## Picking a crystal by its minimum direct gap from crystals that contain indium

Which of 11 crystals that contain indium has a minimum direct gap of 0.739 eV, within 0.060 eV? I calculate the minimum direct gap with SCAN in GPAW, one candidate at a time. All calculations start from structures relaxed with another method, r2SCAN+D3(BJ). The following table gives the known mean atomic mass of every candidate.

| candidate | mean atomic mass (u) |
|---|---|
| GaInS2 (R3m) | 62.17 |
| ScInS3 (P3m1) | 51.19 |
| GaIn3Se4 (Pm) | 91.26 |
| GaInS2 (P6_3mc) | 62.17 |
| InTe (P-6m2) | 121.21 |
| ScInSe3 (P3m1) | 79.34 |
| Ga2In6Te3Se5 (Pm) | 100.38 |
| In2SeS (Cm) | 85.17 |
| ScInTe3 (P3m1) | 108.52 |
| InB5N6 (P-62m) | 21.08 |
| GaInS2 (P3m1) | 62.17 |

I choose the candidates using a trend from earlier results: among crystals that contain indium, the minimum direct gap is mostly smaller where the mean atomic mass is higher. I start with GaInS2 (R3m). The calculation gives 1.368 eV. The result is above the target. I therefore choose In2SeS, with a higher mean atomic mass of 85.17 u, and get 1.698 eV. Against the rule of thumb, In2SeS takes me further from the target. The mean atomic mass alone does not decide the result, and I go on. I need a lower value, so I go to a crystal with a higher mean atomic mass. For InTe, with 121.21 u, I get 0.549 eV. From a linear estimate through the last two results, I expect the target near a mean atomic mass of 115.25 u. The closest remaining candidate is ScInTe3, at 108.52 u. It yields 0.763 eV. It matches the target of 0.739 eV within the tolerance, so this is the crystal I was looking for.